This search aimed to find, among 10 crystals that contain strontium, one whose maximum lasting d-shell moment came within 0.20 μB of 1.01 μB. Each candidate was calculated in turn with PBEsol+DMFT using w2dynamics. Before these calculations, the structures had been relaxed using r2SCAN. The calculations assume a paramagnet at 600 K. Before the search, the maximum instantaneous d-shell moment of every candidate was available from earlier work, and these values were tabulated as follows.

| candidate | structure | max. instantaneous moment of a d shell (μB) |
|---|---|---|
| SrPd2O6 | P-31m | 1.2 |
| SrRuO3 | cubic perovskite | 1.8 |
| Sr3Mn2O5 | Immm | 4.6 |
| SrPdS2O | Cmcm | 1.0 |
| SrTaNiAs2 | I-4m2 | 1.0 |
| SrNiO3 | P6_3/mmc | 1.2 |
| SrCrO2 | P4/mmm | 3.9 |
| BaSrNi2S6 | P-3m1 | 1.1 |
| BaSrNb2O6 | Fm-3m | 1.5 |
| BaSrCuO3 | Pmmn | 0.9 |

The choice was guided by earlier results for crystals that contain strontium, in which a larger maximum instantaneous d-shell moment mostly went with a larger maximum lasting d-shell moment.

First, SrCrO2 was calculated, with a result of 3.82 μB.

This was too high, so a crystal with a smaller maximum instantaneous d-shell moment was tried next: SrRuO3, with a maximum instantaneous d-shell moment of 1.8 μB. It gave 1.07 μB.

This crystal met the target within the tolerance, which concluded the search after two runs.